### Finding the pressure that gives Si3Ge (P3m1) a wanted lattice parameter a

The task is to find the pressure at which the lattice parameter a of Si3Ge (P3m1) reaches 3.8571 Å, within 0.0010 Å. We answer it with PBEsol calculations in GPAW. Calculations are available only at 0, 0.5, 1 and 2 GPa, so the answer has to be chosen from among these settings.

At 0 GPa, the first run gives a value of 3.8714 Å. The result up to now is too high. It is known that pressure usually shortens the lattice parameters, so the setting should be changed in that sense, and we therefore try 0.5 GPa, obtaining 3.8641 Å. Taking the last two runs as points on a straight line puts the target at roughly 0.98 GPa. Running at 1 GPa, as near to that as the settings allow, gives 3.8569 Å. That is close enough to the target, and the search is complete after three runs.